Identification of a crystal with a prescribed density among crystals of space group I4_1/a

A density of 4.2 g/cm³, within 0.2 g/cm³, is sought among 13 crystals of space group I4_1/a. For this purpose, the candidates are calculated individually with the unnamed plane-wave code at the r2SCAN level. The candidates are listed below together with their mean atomic masses, which are known in advance.

```json
[
  {"candidate": "SrWO4", "mean atomic mass (u)": 55.91},
  {"candidate": "NbBiO4", "mean atomic mass (u)": 60.98},
  {"candidate": "HfGeSe4", "mean atomic mass (u)": 94.50},
  {"candidate": "BaWO4", "mean atomic mass (u)": 64.19},
  {"candidate": "Cu2PtO4", "mean atomic mass (u)": 55.17},
  {"candidate": "AgIO4", "mean atomic mass (u)": 49.79},
  {"candidate": "SrWS4", "mean atomic mass (u)": 66.62},
  {"candidate": "CaWO4", "mean atomic mass (u)": 47.99},
  {"candidate": "Li4HN", "mean atomic mass (u)": 7.13},
  {"candidate": "CaMoO4", "mean atomic mass (u)": 33.34},
  {"candidate": "YVO4", "mean atomic mass (u)": 33.97},
  {"candidate": "BaMoO4", "mean atomic mass (u)": 49.55},
  {"candidate": "LuBiO4", "mean atomic mass (u)": 74.66}
]
```

Among crystals of space group I4_1/a, earlier results indicate that the density is mostly higher where the mean atomic mass is higher. This trend was used in selecting candidates.

The first candidate is HfGeSe4, for which a density of 6.9 g/cm³ is obtained.

Since the value is too high, the search moves to a lower mean atomic mass. For SrWS4, with 66.62 u, 4.2 g/cm³ is obtained.

This crystal is thus the one sought, and no further candidates were calculated. In total, two runs were made.